# Determination of the biaxial strain in the (0001) plane required for a target mean nearest-neighbour distance in CrWN2 (P-6m2)

The biaxial strain in the (0001) plane at which the mean nearest-neighbour distance of CrWN2 (P-6m2) reaches 2.1238 Å, within 0.0010 Å, was determined from PET-OMat-S calculations performed with UPET 0.3.1. No runs are possible at settings other than -1.5, -1, -0.5 and 0 %.

At 0 %, a value of 2.1362 Å was obtained. The value obtained so far was too high. Since stretching a crystal usually moves its atoms apart, the search moved to -0.5 %, which gave 2.1301 Å. Linear estimation from the last two runs gives approximately -1.02 %. The calculation was therefore performed at -1 %, the nearest setting available, and gave 2.1237 Å. With this value, the target is reproduced within the tolerance, and the search was terminated.